# Search over pressure for a target density of Cd2SnTeSe2 (P3m1)

I searched for the pressure that gave Cd2SnTeSe2 (P3m1) a density of 6.7 g/cm³ within 0.1 g/cm³, calculating each setting with PET-OMat-S in UPET 0.3.1. The set of settings open to calculation was 0, 1.5, 3 and 6 GPa, and nothing else.

Starting at 0 GPa, I got 6.5 g/cm³. With the result too low, I used the fact that pressure raises the density to pick the side of the next step. 3 GPa gave 6.9 g/cm³. A linear estimate from the previous two points gave about 1.5 GPa. I ran the nearest available setting, 1.5 GPa, which gave 6.7 g/cm³. That matched the target of 6.7 g/cm³ within the tolerance, so I stopped.